The task here is to pick out, from 12 crystals of space group P-3m1, one with a mean nearest-neighbour distance of 2.46 Å to within 0.05 Å. The mean nearest-neighbour distance is calculated one crystal after another, using rev-vdW-DF2 in VASP.

For reference, the mean atomic mass of each candidate, known beforehand:

```
candidate    mean atomic mass (u)
TiN2O6F2                       19
In2Ge2O5                       51
Mg2H2O3                        14
Sc2GeSb2Se7                    80
ReWSe4                        114
Mg3ZnI8                        96
Al2Ge2S5                       40
Mo2TeS3                        69
MoSn2Se4S2                     79
HfPtS4                         84
VMoTe3Se                      101
TaPt2Se6                      116
```

Past results on crystals of space group P-3m1 point one way. A higher mean atomic mass usually comes with a larger mean nearest-neighbour distance, and that helps decide what to try. I started with Mg2H2O3, which gives a mean nearest-neighbour distance of 1.45 Å. Too low. Going to a higher mean atomic mass, I picked HfPtS4 (84 u), which gives 2.47 Å. This crystal fits the target of 2.46 Å. The search ends here.